At which biaxial strain in the (001) plane does the density of YScV2O8 (I-4) reach 4.471 g/cm³, within 0.007 g/cm³? Calculations with MS-PBEl in VASP answer this. Only the values -1.5, -0.75, 0, +0.75 and +1.5 % can be sampled in the calculations.

The starting point is 0 %. It gives 4.402 g/cm³.

The last value was too low. It is known that stretching a crystal usually lowers its density. This points to -1.5 % as the next setting. The run gave 4.468 g/cm³.

This result lies close enough to the target of 4.471 g/cm³. The search stops after two runs.